# Tuning the mean nearest-neighbour distance of LiScTeS (Pmm2) by biaxial strain in the (001) plane

Using VASP with PBEsol, we change the biaxial strain in the (001) plane for LiScTeS (Pmm2) until its mean nearest-neighbour distance lies within 0.002 Å of 2.471 Å. The available settings are -3, -2, -1 and 0 %, and no others.

A first calculation at -1 % yields 2.483 Å.

The value so far is too high. Since stretching a crystal usually moves its atoms apart, the next setting is -3 %, which gives 2.459 Å.

A straight line through the last two results points to roughly -2.0 %. We take -2 %, the nearest setting available, and get 2.471 Å.

That meets the target 2.471 Å within the tolerance. Search complete after three runs.